# On the biaxial strain in the (11-20) plane needed for a given bulk modulus in GaAlN2 (P3m1)

Calculations with PBEsol in Quantum ESPRESSO are used to find at which biaxial strain in the (11-20) plane the bulk modulus of GaAlN2 (P3m1) comes to 173 GPa, within 2 GPa. Runs could be performed at -1, 0, +1 and +2 % and at no other settings.

The first run, at −1 %, gives 207 GPa. With the first run placed at the extreme end of the range and its result too high, the search could only move in one direction. +1 % was therefore tried next, giving 185 GPa. Drawing a straight line through the last two results puts the target near +2.1 %, so the next run is at +2 %, the closest setting available. It gives 173 GPa. The result falls within the tolerance, which concluded the search.